This section asks what biaxial strain in the (010) plane brings the band gap of NaAlAsI (Fmmm) to 1.806 eV. A tolerance of 0.007 eV applies, and the calculations use HSE06@PBE in GPAW 26.7.0. The atomic positions and cell shapes had been optimised with PBE in advance. The accessible settings are limited to -1, -0.5, 0, +0.5 and +1 %.

A first run at 0 % gives 1.844 eV. The result lies above the target. A single run gives no direction, so the next run is at +0.5 %. This yields 1.810 eV. This meets the target of 1.806 eV within the tolerance. Two runs were needed in total.